# Search for a target bulk modulus among crystals that contain titanium

For 12 crystals that contain titanium, the question is which one reaches a bulk modulus of 173.1 GPa within 8.0 GPa. One candidate after another is calculated with PW91, using SIESTA.

Values of the formation energy, taken from earlier calculations, are shown for every candidate in the table.

\begin{tabular}{lr}
\hline
candidate & formation energy (eV/atom) \\
\hline
TiWCN (R3m) & -0.8420 \\
Li2ZrTi (Imma) & 0.1044 \\
TiIrO4 (Cmmm) & -1.9835 \\
Li4ZrTi3 (I4mm) & 0.1068 \\
Li4Zr3Ti (I4mm) & 0.0991 \\
BaTiO3 (cubic perovskite) & -3.3031 \\
TiZn (R-3m) & -0.0417 \\
Li2TiWO6 (R3) & -2.5642 \\
Ti2Pt2SiGe (P-4m2) & -0.8957 \\
SrTi2PbO6 (Fm-3m) & -2.9669 \\
BaCaTi2O6 (P4mm) & -3.3590 \\
Ti3Au (Cu3Au type) & -0.2420 \\
\hline
\end{tabular}

Earlier results for crystals that contain titanium show that those with a higher formation energy mostly have a lower bulk modulus, and this guides the choice.

Calculation begins with Li4ZrTi3, which gives 34.8 GPa.

Since the result falls short of the target, the next candidate is TiIrO4, with a lower formation energy of -1.9835 eV/atom. Its result is 244.8 GPa.

A straight line through the last two results places the target at a formation energy of about -1.2698 eV/atom. Of the remaining candidates, Ti2Pt2SiGe comes closest (-0.8957 eV/atom), and it gives 168.3 GPa.

That crystal meets the target of 173.1 GPa, and the search stops here.